# Biaxial strain in the (010) plane as a means of setting the volume per atom of BiSBr (Pnma)

The aim is to identify the biaxial strain in the (010) plane for which BiSBr (Pnma) exhibits a volume per atom of 28.48 Å³ within 0.08 Å³. The calculations employ r2SCAN+D3(BJ) as implemented in VASP 6.6.1. The set of settings at which runs were possible comprises 0, +1.2, +2.4 and +3.6 % and no others.

An initial calculation at +3.6 % yields 29.09 Å³. The value obtained so far is too high. Since stretching a crystal usually gives it more volume, the next run used +2.4 %, which gave 28.51 Å³. The value thus meets the target of 28.48 Å³ within the stated tolerance, and the search ends here after two runs.